Dependence of the minimum direct gap of InSe (R3m) on biaxial strain in the (0001) plane

The aim is to find the biaxial strain in the (0001) plane for which InSe (R3m) has a minimum direct gap of 0.59 eV, to within 0.03 eV. Calculations with LDA, carried out in GPAW with local orbitals, serve this purpose. The atomic positions and cell shapes were taken from earlier relaxations carried out with r2SCAN+D3(BJ). Only the settings -3, -2, -1 and 0 % are accessible to calculation.

At 0 %, the first run produces a value of 0.19 eV. At the limit of the range the value obtained was lower than required. The search therefore moves inward to -2 %, for which the calculation gives 0.57 eV. The value falls within the accepted tolerance, which brings the search to an end after two runs.